**Searching crystals of three elements for a wanted volume per atom**

Which of 13 crystals of three elements has a volume per atom of 11.69 Å³, within 0.50 Å³? We calculate the volume per atom with MACE-MPA-0 in MACE, one candidate at a time. The table below gives the known mean atomic mass of each candidate.

```
candidate  structure  mean atomic mass (u)
Cd5Te2Se3       R-3m                 105.4
Nb2SiC          Pmmn                  56.5
SiGeO4          P2/c                  27.5
ZrTa2N3       I4/mmm                  82.5
Ga2Pd5Pt      I4/mmm                 108.3
NbReSi         P-62m                 102.4
WSiC2           P3m1                  59.0
Ta3SeS3           Cm                 102.6
TaWN2           P3m1                  98.2
CdSiP2         I-42d                  50.6
AgAu3Sn4        Pmma                 146.7
Ca2Ta2O7       Fd-3m                  50.4
In2AsP        P4/nmm                  83.9
```

Earlier results for crystals of three elements show that those with a higher mean atomic mass mostly have a larger volume per atom. We use this to guide the choice. First up is Ta3SeS3, with a volume per atom of 18.12 Å³. This is too high, so we go to a crystal with a lower mean atomic mass. That is WSiC2, with 59.0 u. Its result is 11.44 Å³. This is the crystal we were looking for.